Maximum zone-centre phonon frequency without LO shift of MgAl3 (Cmmm) as a function of biaxial strain in the (001) plane

At which biaxial strain in the (001) plane does the maximum zone-centre phonon frequency without LO shift of MgAl3 (Cmmm) reach 330.9 cm⁻¹, within 2.0 cm⁻¹? MEAM calculations in LAMMPS are used to find out. No settings other than -3, -1.5, 0, +1.5 and +3 % can be run.

We start at +3 % and obtain 309.7 cm⁻¹.

Since the first run, at the extreme setting, came out too low, the search can only move in one direction. +1.5 % comes next and gives 320.4 cm⁻¹.

A straight line through the last two runs reaches the target at about 0.0 %. The nearest available setting is 0 %, which gives 330.2 cm⁻¹.

That matches the target of 330.9 cm⁻¹ within the tolerance, and the search stops here.

All runs described above are listed below in the order they were made.

```json
[
  {"strain (%)": 3, "max. phonon at Γ, no LO shift (cm⁻¹)": 309.7},
  {"strain (%)": 1.5, "max. phonon at Γ, no LO shift (cm⁻¹)": 320.4},
  {"strain (%)": 0, "max. phonon at Γ, no LO shift (cm⁻¹)": 330.2}
]
```